Screening crystals that contain phosphorus for a wanted value of Debye temperature

Problem: which of 16 crystals that contain phosphorus has a Debye temperature of 490.3 K, within 10.0 K? I calculate the Debye temperature with PET-MAD-S 1.6 in UPET 0.3.1, one candidate at a time.

Below is the mean atomic mass of every candidate, known before the search.

```
candidate	mean atomic mass (u)
Ga3As2P (P3m1)	65
Ga2In4Sb3AsP2 (P1)	92
Cu2PBr (R3m)	59
InB3P4 (P-43m)	34
In2PN (Pmc2_1)	69
OsSbP (Pmn2_1)	114
Al3Ga5P4N4 (P1)	38
GaIn3SbP3 (R3m)	79
YP (rock salt)	60
AlP (zinc blende)	29
Al5InSbAs3P2 (P1)	55
Al2Ga3InP3N3 (P31m)	43
In10SbAs6P3 (P1)	91
Al3B2As3P2 (Imm2)	39
LaP (rock salt)	85
Al2PN (Cm)	25
```

I choose using a trend from earlier results for crystals that contain phosphorus: where the mean atomic mass is higher, the Debye temperature is mostly lower.

1. I begin with In10SbAs6P3 and get a Debye temperature of 238.5 K.
2. To bring the value up I need a lower mean atomic mass, so I calculate Al2Ga3InP3N3 (43 u) and find 495.2 K.

That matches the target of 490.3 K within the tolerance, so I stop here.